Here we want to know what strain along [100] under uniaxial stress brings the volume per atom of ZrMoSi3Ge (Amm2) to 14.92 Å³, within a tolerance of 0.01 Å³. Each step is a calculation with PBEsol using GPAW. Keep in mind that runs can only be done at the following settings: -2.25, -1.5, -0.75 and 0 %.

Starting at 0 %, the result is 15.07 Å³.
So far the value is too high. Since stretching a crystal usually gives it more volume, the next setting should lie on the side this points to, so we try -0.75 %. It gives 14.99 Å³.
Next, we draw a straight line through the last two points. It meets the target near -1.41 %, so we run at -1.5 %, the closest setting, and get 14.92 Å³.
Here the result matches the target of 14.92 Å³ within the tolerance, and the search ends.